Target: a volume per atom of 17.46 Å³ for LiAlGe (half-Heusler), within 0.02 Å³. Variable: share of Ge replaced by Si. Method: PBEsol in VASP 6.6.1. For this search, runs are limited to 0, 25, 50, 75 and 100 %.

A first calculation at 100 % gives 17.10 Å³. Because the starting setting lies at the edge of the range and its result is too low, the remaining settings all lie on one side. Of these, 75 % is run next and yields 17.22 Å³. A straight line through the last two runs reaches the target at about 25 %. The nearest available setting is 25 %, which gives 17.46 Å³. The result matches 17.46 Å³ within the tolerance. The search ends here.